Matching a set value of maximum zone-centre phonon frequency without LO shift in a screen of crystals of space group R3m

Among 9 crystals of space group R3m, one with a maximum zone-centre phonon frequency without LO shift of 331 cm⁻¹, within 6 cm⁻¹, was sought. The maximum zone-centre phonon frequency without LO shift was calculated for one candidate at a time with UPET 0.3.1 at the PET-OMat-S+D3(BJ) level. For each candidate, the bulk modulus was determined in earlier calculations. These values are listed in the following table.

| candidate | bulk modulus (GPa) |
|---|---|
| BiAsTe2Se | 38.49 |
| Al5BiSb4 | 51.68 |
| BiSb3Te4S2 | 35.56 |
| ZnSiN2 | 174.79 |
| In7Sb3As4 | 47.04 |
| LiAgCl2 | 27.73 |
| Zn3CdSeS3 | 67.78 |
| ScSb3Te3Se3 | 39.29 |
| InTe | 24.46 |

Since, for crystals of space group R3m, a higher bulk modulus has mostly been accompanied by a higher maximum zone-centre phonon frequency without LO shift in earlier results, candidates are chosen with this in view.

BiSb3Te4S2 was calculated first, yielding a maximum zone-centre phonon frequency without LO shift of 216 cm⁻¹. Since the last result was too low, a candidate with a higher bulk modulus was taken. For Al5BiSb4 (51.68 GPa), 328 cm⁻¹ was obtained. This crystal meets the tolerance and is recorded as the result of the search, which required two runs.